**Screening of crystals of space group P-4m2 for a prescribed band gap**

Among 9 crystals of space group P-4m2, a crystal with a band gap of 2.710 eV (tolerance 0.100 eV) is sought. Each candidate is calculated separately with r2SCAN+rVV10 in VASP. Structural relaxation was performed separately, with PBEsol. Candidates and their known mean atomic mass:

```
candidate    mean atomic mass (u)
FeCo2Ni4Pd                  64.36
MnCoNi3Pd3                  76.15
ZrTiO4                      33.85
Li2VSe2                     44.55
GaInP2                      61.62
FeCo3Ni3Pd                  64.39
Ba2Mg4Pb3Sb                111.52
ZrTiSe4                     75.83
ZrTiS4                      44.56
```

For crystals of space group P-4m2, earlier results indicate that mean atomic mass and band gap mostly move in opposite directions: a higher mean atomic mass goes with a smaller band gap. This relation is used to select candidates.

The first candidate is FeCo3Ni3Pd. Its band gap is 0.000 eV. To raise the result, ZrTiO4 is chosen, whose mean atomic mass is lower (33.85 u). Its value is 2.824 eV. Above target. Selecting a higher mean atomic mass: Li2VSe2, mean atomic mass 44.55 u, result 0.000 eV. Search terminated without result. From the results so far and the search rule, the sought crystal should have a mean atomic mass between 33.85 u and 44.55 u. None of the untried candidates falls in this interval. Closest value obtained: 2.824 eV, for ZrTiO4.